### Solution: choosing the pressure that gives TiWO5 (I4mm) its wanted mean nearest-neighbour distance

Using PET-MAD-S 1.6+D3(BJ) in UPET, runs at several settings of pressure are made until the mean nearest-neighbour distance of TiWO5 (I4mm) lies within 0.001 Å of 1.828 Å. The setting must be one of 0, 1.5, 3 and 6 GPa, as no other runs are possible.

Run one is made at 6 GPa and gives 1.818 Å. Known from physics: pressure usually brings the atoms closer together. With the current value too low, the search moves to 1.5 GPa and obtains 1.833 Å. Next comes 3 GPa, the available setting nearest to 3.0 GPa, where a straight line through the last two runs reaches the target. It gives 1.828 Å. This is within the tolerance, so the search ends here.